**Matching a required lattice parameter a across crystals with the rock-salt structure that contain nitrogen**

To determine which of 10 crystals with the rock-salt structure that contain nitrogen has a lattice parameter a of 4.4366 Å (tolerance 0.0300 Å), successive SevenNet-l3i5 calculations were performed in SevenNet 0.13.0, one candidate at a time. The mean atomic mass, which is already known for every candidate, is listed below.

```
candidate  mean atomic mass (u)
NbN                       53.46
VN                        32.47
InN                       64.41
CrN                       33.00
AlN                       20.49
FeN                       34.93
GdN                       85.63
TaN                       97.48
ScN                       29.48
TiN                       30.94
```

Earlier data for crystals with the rock-salt structure that contain nitrogen suggest that the mean atomic mass and the lattice parameter a vary together: where the mean atomic mass is higher, the lattice parameter a is mostly larger as well. The choice of candidates followed this pattern. We began with GdN, for which the lattice parameter a was calculated to be 4.9884 Å. Since the value was too high, FeN was calculated next, its mean atomic mass of 34.93 u being lower. The result was 4.0853 Å. A straight line through the last two results places the target at a mean atomic mass of about 54.65 u. Of the remaining candidates, NbN (53.46 u) comes closest, and it gave 4.4528 Å. As the value lies within the tolerance, this is the crystal sought, found after three runs.